Dependence of the minimum direct gap of Bi2Sb2Te3S3 (R3m) on biaxial strain in the (001) plane

At what biaxial strain in the (001) plane does Bi2Sb2Te3S3 (R3m) have a minimum direct gap of 0.36 eV, within 0.01 eV? Calculations with PBE+D3(BJ) in VASP answer this. Calculations are available only at the following settings: 0, +1, +2 and +3 %.

The first run, at 0 %, gives 0.42 eV. Too high a value at the very first setting, which lies at one end of the range, leaves settings on one side only. Of these, +2 % is tried next and gives 0.33 eV.

On a straight line through the previous two results the target falls at about +1.3 %. Running at +1 %, the nearest setting, gives 0.36 eV. With that, the result lies within the tolerance, and the search stops after three runs.